Finding a crystal with a chosen effective hole mass among crystals of four elements

The target is an effective hole mass of 1.57 mₑ, within 0.05 mₑ, among 8 crystals of four elements. Calculations with rSCAN in Quantum ESPRESSO 7.5 were done for one candidate at a time. Before these calculations, the structures were relaxed using a different method, PBEsol.

The table below lists the minimum direct gap of each candidate, taken from earlier calculations.

```
candidate,structure,minimum direct gap (eV)
Cs3TaNb2O9,P4mm,3.018
Li3TaNb2O9,Cm,3.684
Ba2CaWS6,I4/m,0.535
KLiTa2O6,R32,2.686
Cs2LiAgCl4,P4mm,3.962
La2ScAlO6,I4/m,3.941
Cs2AgAuCl6,I4/mmm,0.679
SrCaPCl,P4/mmm,0.344
```

Earlier results for crystals of four elements show that those with a larger minimum direct gap mostly have a larger effective hole mass, and this was used to guide the choice of candidates. For the first candidate, Li3TaNb2O9, the effective hole mass is 1.63 mₑ. As this is too high, a crystal with a smaller minimum direct gap was needed, and Cs3TaNb2O9, at 3.018 eV, gives 1.59 mₑ. The result is within the tolerance of the target, which means this is the crystal being looked for. The search took two runs.